### Finding the biaxial strain in the (001) plane at which ScGeSbTe4 (I-4m2) reaches a target strain normal to the plane

To find the biaxial strain in the (001) plane that gives ScGeSbTe4 (I-4m2) a strain normal to the plane of 0.24 % (within 0.02 %), I ran a series of PBE calculations in VASP 6.6.1. Runs can be set up at -1.5, -0.75, +0.75 and +1.5 %, but not at any setting other than these.

The first run, at −0.75 %, gives 0.12 %.

Here it helps to recall that a crystal that is stretched in a plane usually gets thinner across it. The value is currently too low, so the next run uses −1.5 % and gives 0.24 %.

That is within tolerance of the target, so the search stops here.